## Screening of crystals that contain indium by minimum optical phonon frequency

Among 13 crystals that contain indium, the one with a minimum optical phonon frequency of 30.6 cm⁻¹, within 3.0 cm⁻¹, was sought. The minimum optical phonon frequency was calculated for one candidate at a time with PBEsol in Quantum ESPRESSO 7.5.

Values of the bulk modulus, obtained in earlier calculations, are available for all candidates and are listed below.

| candidate | structure | bulk modulus (GPa) |
|---|---|---|
| ScInS2 | R3m | 52.99 |
| AlGaIn2O4 | P-3m1 | 149.25 |
| AlInAsP | P3m1 | 69.43 |
| Al2Ga2InP5 | I-4m2 | 81.79 |
| Y2ScInN4 | C2/m | 177.70 |
| In4SbP3 | P-43m | 58.85 |
| GaInAsP | Pmm2 | 68.04 |
| InPO4 | P3_121 | 20.05 |
| AlGaInP3 | Imm2 | 79.40 |
| YInAu2 | Heusler | 106.76 |
| InNi | P6/mmm | 118.42 |
| LiInC | half-Heusler | 100.67 |
| Al3InSb4 | P-43m | 51.25 |

The selection was guided by earlier results for crystals that contain indium, in which a higher bulk modulus is mostly accompanied by a higher minimum optical phonon frequency.

A value of 47.1 cm⁻¹ was obtained for the first candidate, Al3InSb4.

Too high a result led to the choice of a crystal with a lower bulk modulus, namely InPO4 (20.05 GPa), which yielded 28.6 cm⁻¹.

This crystal is thus the one that was looked for, and no further candidates were calculated.